### Selecting one of the crystals of four elements by its minimum direct gap

The search covers 14 crystals of four elements. The goal is a minimum direct gap within 0.080 eV of 0.932 eV, computed with r2SCAN in VASP 6.6.1 for one candidate after another. From earlier calculations, the candidates have the following formation energies:

```
candidate           formation energy (eV/atom)
LuGe3H3O6 (R3m)                        -1.4828
MgCdHg2S4 (Pmm2)                       -0.7038
HfAlIrRu (F-43m)                       -1.0819
SiGeSn2O8 (I-4m2)                      -2.0227
Mg2Hg2Te3Se (Fmm2)                     -0.6650
CaNbNO2 (P4mm)                         -2.5379
YScBN3 (Imm2)                          -0.9768
Sc3InB2N6 (C2)                         -0.9041
Sc2GaInN4 (P2/m)                       -1.0814
MgVPO6 (Cm)                            -2.5454
Zr3SnPb2O9 (P-3m1)                     -2.6502
Rb2AgBiCl6 (Fm-3m)                     -1.5170
AlGaInSb3 (Cm)                         -0.2299
ScInCu2S4 (P222_1)                     -0.9969
```

Earlier results for crystals of four elements show that those with a higher formation energy mostly have a smaller minimum direct gap. This guides the choice.

1. For CaNbNO2, the first candidate, the calculated minimum direct gap is 2.397 eV.
2. The last result is above the target, so LuGe3H3O6 follows, whose formation energy of -1.4828 eV/atom is higher. It yields 2.564 eV.
3. The result for LuGe3H3O6 moved away from the target, against the rule of thumb, so the formation energy is not all that counts. The search continues. To bring the value down, the next choice has a higher formation energy: AlGaInSb3, with -0.2299 eV/atom, giving 0.668 eV.
4. A straight line through the last two results puts the target at a formation energy of about -0.4044 eV/atom. Of the remaining candidates, Mg2Hg2Te3Se comes nearest (-0.6650 eV/atom) and gives 0.944 eV.

This crystal is the one that was looked for, so the search ends after four runs.